We're looking through 13 crystals of space group I-4m2 for a minimum direct gap of 3.395 eV, with a tolerance of 0.100 eV. The minimum direct gap of each candidate is calculated with r2SCAN in GPAW as we go. One thing to keep in mind is that the structures were relaxed beforehand with a different method, PBE. Already known for each candidate is its mean atomic mass, shown below.

| candidate | mean atomic mass (u) |
|---|---|
| ScNbSi2O8 | 27 |
| Al3BiSb2 | 89 |
| Al2GaAs3 | 58 |
| AlGa2SbAs2 | 73 |
| Ga2InAsP2 | 65 |
| NbAlSi2O8 | 25 |
| TiSnO4 | 38 |
| Ga2TlP3 | 73 |
| NbSi2BiO8 | 41 |
| Al3Sb2As | 67 |
| AlIn2As2P | 73 |
| HfTiSi2O8 | 34 |
| ZrTiO4 | 34 |

So for crystals of space group I-4m2, earlier results say the mean atomic mass and the minimum direct gap mostly move in opposite directions. A higher mean atomic mass tends to mean a smaller minimum direct gap, and we pick on that basis.

The search opens with HfTiSi2O8, with a minimum direct gap of 2.975 eV. The result lies below the target. The next candidate therefore has a lower mean atomic mass, namely ScNbSi2O8 at 27 u, and gives 3.418 eV. That matches 3.395 eV, so the search ends here after two runs.